The aim is to find the pressure that gives AlInO3 (R3c) a lattice parameter a of 5.149 Å, to within 0.006 Å. We run calculations with PBE in VASP to find it. The runs are limited to 0, 5, 10 and 15 GPa.

We start at 0 GPa. The result is 5.199 Å. The result was too high, so the setting had to change. From physics, pressure usually shortens the lattice parameters. This points to 5 GPa, which gave 5.162 Å. The last step helped, but it was too small. The next run is at 15 GPa, further on. It gives 5.103 Å. Since the target is between the values at 5 GPa and 15 GPa, we run at 10 GPa. This gives 5.131 Å. Between 5 GPa and 10 GPa there is no other setting. The target of 5.149 Å lies between their results, but neither is within the tolerance. The closest is 5 GPa, with 5.162 Å. A linear estimate gives about 7.1 GPa.